This record follows a search for the share of Pt replaced by Pd that brings the density of Pt2Mo (Immm) to 12.292 g/cm³, within 0.300 g/cm³. All runs used r2SCAN in VASP. Keep in mind that runs exist for 0, 37.5, 62.5, 87.5 and 100 % only.

The first run, at 100 %, gives 11.504 g/cm³. With the first run at the edge of the range and its value too low, there is just one direction left. We continue with 87.5 % and obtain 12.297 g/cm³. That is close enough to the target of 12.292 g/cm³, and the search ends after two runs. For an exact value of 12.292 g/cm³, interpolation between the runs gives about 87.6 %.